Transverse strain of TiTa2VC4 (C2/m) as a function of strain along [010] under uniaxial stress

For TiTa2VC4 (C2/m), which strain along [010] under uniaxial stress gives a transverse strain of 0.435 % within 0.060 %? Calculations with PBEsol in VASP 6.6.1 decide. Given: calculations can be carried out at -2.4, -1.2, +1.2 and +2.4 % and at no intermediate or further setting.

Starting at +1.2 %: -0.274 %.

The value is too low. Given that a crystal that is stretched in one direction usually shrinks across it, the appropriate next setting is -2.4 %. The run with -2.4 % gives 0.581 %.

Target bracketed by -2.4 % and +1.2 %. Next: -1.2 %, giving 0.286 %.

No setting meets the target. The neighbouring settings -2.4 % and -1.2 % give results on either side of 0.435 %, but neither lies within the tolerance. The closer is -2.4 %, with 0.581 %. Linear interpolation between the two results reaches the target at about -1.8 %.